Picking a candidate from crystals of three elements by effective electron mass

We are looking among 10 crystals of three elements for one with an effective electron mass of 0.462 mₑ, give or take 0.040 mₑ. Candidates are calculated one by one with PBE in SIESTA. We did not relax the structures in this step. That had already been done with PBEsol. The minimum direct gap for each candidate is already known from earlier calculations:

| candidate | structure | minimum direct gap (eV) |
|---|---|---|
| AlGa2P3 | P3m1 | 2.0 |
| Si2SnO6 | C2 | 3.6 |
| Si5GeC6 | Cm | 1.6 |
| SrIn2P2 | P6_3/mmc | 0.4 |
| LaScO3 | Pnma | 4.0 |
| SrCO3 | Pnma | 4.5 |
| GaAlSb2 | Cm | 0.8 |
| ZrHf3Se8 | I-42m | 0.8 |
| Si3SnO8 | C2/m | 3.2 |
| TiSi4C5 | P3m1 | 1.6 |

Among crystals of three elements, those with a larger minimum direct gap mostly have a larger effective electron mass as well, judging by earlier results. That shapes which candidate we try.

Starting with SrCO3, we get an effective electron mass of 1.047 mₑ.

Too high. Next is AlGa2P3, whose minimum direct gap is smaller at 2.0 eV, and it gives 0.373 mₑ.

We fell short, so the next pick has a larger minimum direct gap. That is Si3SnO8, with 3.2 eV, giving 0.377 mₑ.

Below target, so on to Si2SnO6, where the minimum direct gap is larger (3.6 eV). It gives 0.644 mₑ.

Closing note on this search. The results so far, read together with the guiding rule, put the minimum direct gap of the wanted crystal between 3.2 eV and 3.6 eV. Among the candidates not yet tried, none has a minimum direct gap in that range. Nearest so far: 0.377 mₑ, for Si3SnO8.